Using the unnamed code with PBE, we search for the share of Si replaced by Sn giving Si2GeN4 (R3m) a lattice parameter a of 6.0193 Å, within 0.0300 Å. Runs can only be done at 0, 25, 50, 75 and 100 %.

A first run at 0 % returns 5.6198 Å. Starting from an extreme setting left just one direction open once the first value proved too low. Next in line is 50 %, which yields 6.0079 Å. Since this falls within the tolerance, no further run is needed.